Calculations with UPET 0.3.1 at the PET-MAD-S 1.6 level are used to find the biaxial strain in the (11-20) plane at which CoPdSO (R3m) has a density of 6.84 g/cm³ ± 0.02 g/cm³. The data set contains runs at -2, -1, 0, +1 and +2 % and at no other settings.

At 0 %, the first calculation yields 7.00 g/cm³. Value so far: too high. Physically, stretching a crystal usually lowers its density. The search therefore moves to +2 %, with the result 6.84 g/cm³. This is within the tolerance, and the search ends.